**How the biaxial strain in the (100) plane was adjusted to set the density of Mn6GaAuC2 (P4/mmm)**

We searched for the biaxial strain in the (100) plane at which Mn6GaAuC2 (P4/mmm) had a density of 8.684 g/cm³, allowing a deviation of 0.010 g/cm³. All runs used PBE in the unnamed plane-wave code. We could only run calculations at -0.5, 0, +0.5 and +1 %, so we limited the search to these settings.

We began with a run at 0 %, which gave 8.655 g/cm³. At this point the value was too low. We knew that stretching a crystal usually lowers its density, so we chose -0.5 % as the next setting, on the side that this pointed to. It gave 8.705 g/cm³. No available setting gave a value within the tolerance. The target of 8.684 g/cm³ was between the results for -0.5 % and 0 %, and since these two were neighbours, there was nothing left to test between them. We recorded -0.5 % as the closest, with 8.705 g/cm³, and noted that a straight line between the two results crossed the target at about -0.29 %.